**The minimum direct gap of crystals that contain germanium and the choice of a crystal**

Calculations with HSE06 in VASP are used to find which of 8 crystals that contain germanium has a minimum direct gap of 0.79 eV, within 0.10 eV. They are made for one candidate at a time. The crystal structures had been relaxed beforehand with another method, PBEsol. What we know in advance is the mean atomic mass of each candidate, shown in the table below.

```json
[
  {"candidate": "ZrGe2N4", "structure": "R3m", "mean atomic mass (u)": 41.8},
  {"candidate": "K3LiGe4", "structure": "Pnma", "mean atomic mass (u)": 51.8},
  {"candidate": "Si7GeSn4", "structure": "Pm", "mean atomic mass (u)": 62.0},
  {"candidate": "Ge3N4", "structure": "P31c", "mean atomic mass (u)": 39.1},
  {"candidate": "Si5GeC6", "structure": "P3m1", "mean atomic mass (u)": 23.8},
  {"candidate": "ZrGeC2", "structure": "P3m1", "mean atomic mass (u)": 47.0},
  {"candidate": "Ru2Ge3", "structure": "P-4c2", "mean atomic mass (u)": 84.0},
  {"candidate": "Si3GeO8", "structure": "P3", "mean atomic mass (u)": 23.7}
]
```

The choice is guided by what earlier results show for crystals that contain germanium: a higher mean atomic mass usually comes with a smaller minimum direct gap. The first candidate is Si3GeO8, whose minimum direct gap comes out as 6.50 eV. The result lies above the target. We therefore turn to a crystal with a higher mean atomic mass, namely Ru2Ge3 (84.0 u), and obtain 0.78 eV. Its result lies within the tolerance of the target, so this is the crystal sought, found after two runs.